The target is an effective electron mass of 0.779 mₑ, with a tolerance of 0.020 mₑ. We compute candidates from 10 crystals of three elements one after the other, using r2SCAN in VASP. The following table gives the band gap of the candidates, as obtained in earlier calculations.

<table>
<tr><th>candidate</th><th>structure</th><th>band gap (eV)</th></tr>
<tr><td>Mg3TeSe2</td><td>P6_3mc</td><td>2.364</td></tr>
<tr><td>K5CuSe3</td><td>P-62m</td><td>0.880</td></tr>
<tr><td>Mg4AsCl5</td><td>P-62m</td><td>3.191</td></tr>
<tr><td>Cd5Se2S3</td><td>I-4m2</td><td>1.245</td></tr>
<tr><td>ZnGeP2</td><td>I-42d</td><td>1.443</td></tr>
<tr><td>NaSbF6</td><td>R-3</td><td>6.125</td></tr>
<tr><td>ScGa3O6</td><td>Cm</td><td>3.463</td></tr>
<tr><td>In2Se2S</td><td>Cm</td><td>0.648</td></tr>
<tr><td>B3P2N</td><td>P3m1</td><td>1.109</td></tr>
<tr><td>MgGa2Se4</td><td>I-42m</td><td>1.670</td></tr>
</table>

Earlier results for crystals of three elements show that those with a larger band gap mostly have a larger effective electron mass. This guides the choice of the next candidate.

We begin with Mg3TeSe2 and find 0.220 mₑ. The result lies below the target. We move to a larger band gap and choose NaSbF6 (6.125 eV), which yields 0.895 mₑ. Too high. Next comes ScGa3O6, with a smaller band gap of 3.463 eV. We obtain 0.305 mₑ. The search ends here without a match. The results so far and the search rule place the wanted band gap between 3.463 eV and 6.125 eV, but none of the untried candidates falls in that range. The closest value comes from NaSbF6, at 0.895 mₑ.